# PtSn3S8 (R-3m): adjusting the share of S replaced by Se to reach a set transverse speed of sound

Using UPET 0.3.1 and PET-OMat-S, we search for the share of S replaced by Se at which PtSn3S8 (R-3m) reaches a transverse speed of sound of 1.82 km/s within 0.02 km/s. Calculations are available only at the following settings: 25, 50, 87.5 and 100 %.

A first calculation at 25 % returns 2.18 km/s. Our first choice was an extreme setting, and it produced a value that is too high. Only one side of the range is left to search. Running 87.5 % gives 1.83 km/s. Since this result is within the tolerance of the target, no further run is needed.